Matching a wanted transverse speed of sound across crystals that contain vanadium

Which of 14 crystals that contain vanadium has a transverse speed of sound of 3.92 km/s, within 0.07 km/s? We calculate the transverse speed of sound for one candidate at a time, with MACE-MPA-0 in MACE.

The mean atomic mass needs no new calculation. The table shows it for each candidate.

```
candidate           mean atomic mass (u)
HfTa2NbV2C4 (Pc)                   78.32
TaVCo6 (Cmme)                      73.19
TaV2N3 (P-6m2)                     54.14
TiTaV2O8 (Pm)                      38.22
V2MnFe (P4/mmm)                    53.17
HfNbVN3 (I4mm)                     60.73
Zr2VN3 (I4/mmm)                    45.90
ZrHf2VO8 (Pmm2)                    52.26
TiVC (P3m1)                        36.94
HfVS4 (Pc)                         59.61
HfTiV2O8 (P1)                      38.02
ZrTiV2Co4Si4 (Pm)                  49.09
ZrVCo2Si2 (Pmn2_1)                 52.70
Ti2VSi4Ge2 (C222)                  44.92
```

Earlier results for crystals that contain vanadium show that those with a higher mean atomic mass mostly have a lower transverse speed of sound. We use this to guide the choice.

Ti2VSi4Ge2 goes first. It gives 4.62 km/s.

Too high. HfVS4 has a higher mean atomic mass, 59.61 u. Its result is 2.22 km/s.

Fit a straight line to the last two results. The target sits at a mean atomic mass of about 49.20 u. ZrTiV2Co4Si4, with 49.09 u, is the best match left and yields 3.70 km/s.

The last two results give a linear estimate: a mean atomic mass of about 47.53 u. We take Zr2VN3, at 45.90 u, as the nearest remaining candidate. It gives 4.06 km/s.

Compare the remaining candidates with the range from 45.90 u to 49.09 u. The results so far and the search rule put the wanted mean atomic mass inside this range. No untried candidate lies inside it. The search therefore ends without a result. Of the crystals computed, Zr2VN3 gives the closest value, 4.06 km/s.